We search 8 crystals of space group I-4m2 for a minimum direct gap of 0.58 eV. The tolerance is 0.08 eV. Candidates are calculated one at a time with PBE in GPAW 26.7.0. The crystal structures were relaxed beforehand with r2SCAN. The table gives the known mean atomic mass of each candidate:

```
candidate   mean atomic mass (u)
AlGa2PN2                   37.57
AlB2PN2                    17.93
Al3Sb2As                   66.56
ScNbO4                     33.64
NbAlO4                     30.65
B3Sb2As                    58.48
YNbO4                      40.97
AlGa2SbAs2                 73.01
```

Among crystals of space group I-4m2, a higher mean atomic mass mostly goes with a smaller minimum direct gap. Earlier results show this. It guides which candidate to try next.

1. The search begins with YNbO4, which gives 2.41 eV.
2. We are above the target. We pick a crystal with a higher mean atomic mass. That is AlGa2SbAs2, with 73.01 u, and it gives 0.36 eV.
3. The linear estimate from the last two results is a mean atomic mass of about 69.57 u. Among the remaining candidates, Al3Sb2As is nearest, with 66.56 u. The result is 0.94 eV.

The search ends here without a match. From the results so far and the rule that guided the search, the wanted crystal should have a mean atomic mass between 66.56 u and 73.01 u. None of the untried candidates has a mean atomic mass in that range. The closest result was that of AlGa2SbAs2, at 0.36 eV.